The question is which of 12 point defects in crystals that contain silicon has a substitution energy of 0.7 eV, within 0.1 eV. I calculate the substitution energy with PBEsol in CP2K 2026.2, one candidate at a time. We already have the change in volume per atom for every candidate from earlier calculations. They are:

| candidate | crystal structure | defect | change in volume (%) |
|---|---|---|---|
| Ti5Si3 | P6_3/mcm | Ge-doped, cell of 32 atoms | 0.447 |
| Si5C | P-6m2 | As-doped, cell of 36 atoms | 0.699 |
| Si4GeC3 | P-4m2 | P-doped, cell of 32 atoms | 3.594 |
| CoSi2 | R-3m | Pd-doped, −1% biaxial strain in the (111) plane, cell of 24 atoms | 1.875 |
| Co3NiSi8 | Pmmm | Cu-doped, cell of 24 atoms | 1.324 |
| BaSi2 | P6/mmm | Ca-doped, cell of 36 atoms | −1.305 |
| SiGe2Sn | R3m | Sb-doped, cell of 28 atoms | 0.479 |
| Si7Ge | P-42m | P-doped, −2.25% biaxial strain in the (001) plane, cell of 32 atoms | −0.425 |
| Si | diamond | Mo-doped, cell of 54 atoms | 0.448 |
| CaLi2SiO4 | I-42m | Ge-doped, cell of 32 atoms | 1.658 |
| Ba2SiO4 | Pnma | Sn-doped, cell of 28 atoms | 5.314 |
| Pt3SiGe | Cmcm | Sn-doped, cell of 30 atoms | 1.276 |

I let earlier results for point defects in crystals that contain silicon guide the choice. In those, the substitution energy is mostly higher where the change in volume per atom is larger.

I start with Sb-doped SiGe2Sn, which gives 0.5 eV.

Since the result lies below the target, I pick As-doped Si5C, whose change in volume per atom is larger at 0.699 %. It gives 0.4 eV.

As-doped Si5C breaks the rule of thumb and lands further from the target. The change in volume per atom is only part of it. Since the result lies below the target, I pick Sn-doped Pt3SiGe, whose change in volume per atom is larger at 1.276 %. It gives 0.5 eV.

The linear estimate from the last two results points to a change in volume per atom of about 2.430 %. Pd-doped CoSi2 is nearest among those left, with 1.875 %, and comes out at 0.7 eV.

This lies within the tolerance, so the search ends with this crystal after four runs.